# Searching among crystals that contain indium for a prescribed band gap

There are 13 crystals that contain indium to choose from, and the aim is a band gap of 0.46 eV, within 0.10 eV. Each candidate's band gap is computed separately at the r2SCAN level in the unnamed plane-wave code. All structures had been relaxed beforehand at the PBEsol level.

The mean atomic mass is already known for every candidate and is listed in the following table.

| candidate | mean atomic mass (u) |
|---|---|
| GaInC3N6 (R3c) | 28 |
| GaInO3 (R3) | 47 |
| In2CdSnO6 (P-6m2) | 56 |
| Al2Ga3InAs4P2 (P1) | 62 |
| In3Au2PdSn6 (Cm) | 130 |
| ScInN2 (P3m1) | 47 |
| In3B5As8 (Pm) | 62 |
| In5Ag2 (C2/m) | 113 |
| Ga3InSb2AsP (Cm) | 84 |
| Sc5InO9 (Cm) | 32 |
| Al5In3As8 (Cm) | 67 |
| Al3Ga5InSb3As6 (P31m) | 76 |
| In2Co3Ni3C2 (P-4m2) | 61 |

Earlier results for crystals that contain indium show that those with a higher mean atomic mass mostly have a smaller band gap, and this guides the choice of candidate.

1. We begin with Al2Ga3InAs4P2, which gives 1.55 eV.
2. The value lies above the target, and Ga3InSb2AsP, whose mean atomic mass of 84 u is higher, is tried next. The result is 0.24 eV.
3. On a linear estimate from the last two results, the target corresponds to a mean atomic mass of roughly 80 u. The closest remaining candidate is Al3Ga5InSb3As6, at 76 u, which yields 0.51 eV.

The target of 0.46 eV is matched to within the tolerance, and the search among the crystals stops here.